Biaxial strain in the (001) plane as a means of setting the volume per atom of C (diamond)

For C (diamond), the biaxial strain in the (001) plane is sought that yields a volume per atom of 5.502 Å³, with a tolerance of 0.020 Å³. Answers are obtained from PBEsol calculations carried out with GPAW 26.7.0. The available runs are restricted to settings of -2, -1, 0, +1 and +2 %.

The first run, at −2 %, gives 5.405 Å³.

The value obtained so far is too low. Since stretching a crystal usually gives it more volume, the next run used −1 %, which gave 5.501 Å³.

The value thus meets the target of 5.502 Å³ within the stated tolerance, and the search ends here after two runs.